Which of 10 crystals of two elements has a minimum direct gap of 3.79 eV, within 0.30 eV? To answer this, the minimum direct gap is calculated with MS2 in VASP for one candidate after another. All calculations used structures that had been relaxed beforehand with PBE. The known mean atomic mass of all candidates is listed below.

<table>
<tr><th>candidate</th><th>mean atomic mass (u)</th></tr>
<tr><td>AlSb (zinc blende)</td><td>74</td></tr>
<tr><td>Ta2O5 (Cmmm)</td><td>63</td></tr>
<tr><td>SnC (zinc blende)</td><td>65</td></tr>
<tr><td>CO2 (P6_222)</td><td>15</td></tr>
<tr><td>GeO2 (P4_32_12)</td><td>35</td></tr>
<tr><td>HfO2 (rutile)</td><td>70</td></tr>
<tr><td>Si3Sn2 (R3m)</td><td>64</td></tr>
<tr><td>Al2O3 (C2/m)</td><td>20</td></tr>
<tr><td>Si3N4 (P6_3/m)</td><td>20</td></tr>
<tr><td>BaF2 (Pnma)</td><td>58</td></tr>
</table>

Since earlier results for crystals of two elements mostly pair a higher mean atomic mass with a smaller minimum direct gap, the mean atomic mass of each candidate serves as a guide to its minimum direct gap.

First, Si3N4 is calculated, giving 4.93 eV.

Since the value is too high, the next choice is BaF2, with a higher mean atomic mass of 58 u. The result is 7.30 eV.

For BaF2, the value moved away from the target rather than toward it. The mean atomic mass is therefore not all that counts, and the search goes on. Since the value is too high, the next choice is AlSb, with a higher mean atomic mass of 74 u. The result is 2.02 eV.

A linear estimate from the last two results places the target near a mean atomic mass of 69 u. The closest remaining candidate is HfO2 (70 u), which gives 4.01 eV.

With this result, the search for a crystal near 3.79 eV is complete.